# Searching crystals that contain sulfur for a target effective hole mass

Which of the 16 crystals that contain sulfur has an effective hole mass of 0.85 mₑ, within 0.03 mₑ? To answer this, candidates were calculated one after another with PBEsol in ABINIT.

Prior calculations have established the minimum direct gap of all the candidates, and we summarise them as follows.

\begin{tabular}{lrr}
\hline
candidate & structure & minimum direct gap (eV) \\
\hline
LiSiBS4 & I-4 & 2.90 \\
BeS & zinc blende & 5.53 \\
SiS2 & I-42d & 3.02 \\
Zn3HgSe2S2 & P3m1 & 0.69 \\
YTaS4 & P2/c & 1.20 \\
ZnS & zinc blende & 2.07 \\
SrMgS2 & R-3m & 3.08 \\
Li2S & antifluorite & 4.19 \\
ZnCdSeS & Pmm2 & 0.88 \\
ZnCd5Se4S2 & P3m1 & 0.57 \\
AlGaIn2S6 & P-6m2 & 0.37 \\
Zn3Cd3SeS5 & P3m1 & 1.11 \\
AlPS4 & I-4 & 2.45 \\
ZrS2 & Pca2\_1 & 1.11 \\
AlAg2BS4 & I-4 & 2.15 \\
Zn2HgSe2S & I-4m2 & 0.37 \\
\hline
\end{tabular}

The selection relied on a trend seen in earlier results for crystals that contain sulfur, in which a larger minimum direct gap usually accompanies a larger effective hole mass.

AlPS4 was calculated first, with an effective hole mass of 0.89 mₑ. The result lies above the target. The next candidate, AlAg2BS4, has a smaller minimum direct gap (2.15 eV) and gave 0.84 mₑ. This crystal thus satisfies the target of 0.85 mₑ and concludes the search.